### Pressure required for a given lattice parameter a of InCuO2 (P4mm)

The aim is to find the pressure at which InCuO2 (P4mm) has a lattice parameter a of 3.9258 Å, within 0.0060 Å. The lattice parameter a is calculated with PBE in VASP 6.6.1. The settings at which a run can be performed are 0, 4, 8, 12 and 16 GPa, and no intermediate values are available.

Starting point: 0 GPa, with a result of 4.0017 Å.

With the result too high, the search turns to the side indicated by physics: pressure usually shortens the lattice parameters. Accordingly, 8 GPa is run next and returns 3.9297 Å. This is within the tolerance of the target, and the search stops after two runs.